# Determination of the biaxial strain in the (0001) plane that sets the mean nearest-neighbour distance of Si3Ge3N8 (R-3m)

Target: a mean nearest-neighbour distance of 1.907 Å for Si3Ge3N8 (R-3m), within 0.001 Å. Parameter: biaxial strain in the (0001) plane. Method: PBE in VASP 6.6.1. Settings other than 0, +0.5, +1 and +1.5 % cannot be run.

The first run, at 0 %, gives 1.901 Å.

The current result is too low. Since stretching a crystal usually moves its atoms apart, the next run uses +0.5 %, on the side this indicates. It gives 1.907 Å. The target is reached at +0.5 % (1.907 Å), after two runs.